# Which of the crystals of space group R-3c has the wanted band gap

There are 11 crystals of space group R-3c to choose from. The target is a band gap of 7.7 eV, with a tolerance of 0.3 eV. The candidates are calculated one after another with GLLB-SC in GPAW 26.7.0. These calculations start from structures that had already been relaxed with PBEsol.

The following table gives the mean atomic mass of each candidate, which is already known.

```
candidate  mean atomic mass (u)
LiNO3                        14
ScF3                         25
Ga2O3                        37
InF3                         43
NaNO3                        17
LiAsO3                       26
Sc2O3                        28
Al2S3                        30
Al2O3                        20
Al2Se3                       58
AgNO3                        34
```

We use a trend to guide the search. For crystals of space group R-3c, earlier results link a higher mean atomic mass to a smaller band gap in most cases.

First, ScF3 is calculated. The result is 11.1 eV. The value lies above the target. A crystal with a higher mean atomic mass is therefore next. This is InF3, at 43 u. The result is 7.9 eV. The result lies within the tolerance. This crystal is the answer, found after two runs.